At which biaxial strain in the (100) plane does the mean nearest-neighbour distance of SiGeO4 (P-42_1m) come to 1.816 Å, within 0.002 Å? Calculations with rigid-ion Morse in LAMMPS 22 Jul 2025 are used to answer this. No runs can be made at settings other than -1.6, -0.8, 0, +0.8 and +1.6 %.

A first run at +1.6 % yields 1.855 Å. The last result is too high. Given that stretching a crystal usually moves its atoms apart, the search moves to +0.8 %. This setting yields 1.846 Å. A linear estimate based on the last two runs gives roughly -1.87 %. The next run uses -1.6 %, nearest to that, and yields 1.817 Å. This is within the tolerance, and the search ends here.